For ZnCd5SeS5 (P2), the strain along [001] under uniaxial stress is changed until the volume per atom is 25.629 Å³, within 0.020 Å³. All runs are done with SevenNet-l3i5 in SevenNet. Only the values -3, -1.5, 0, +1.5 and +3 % can be sampled in the calculations.

The first run, at 0 %, gives 25.672 Å³. The last value was too high. It is known that stretching a crystal usually gives it more volume. This points to -1.5 % as the next setting. The run gave 25.591 Å³. No setting meets the target. The settings -1.5 % and 0 % are neighbours, and the target of 25.629 Å³ lies between their results. Neither result is within the tolerance. The closest is -1.5 %, with 25.591 Å³. A straight line between the two results reaches the target at about -0.8 %.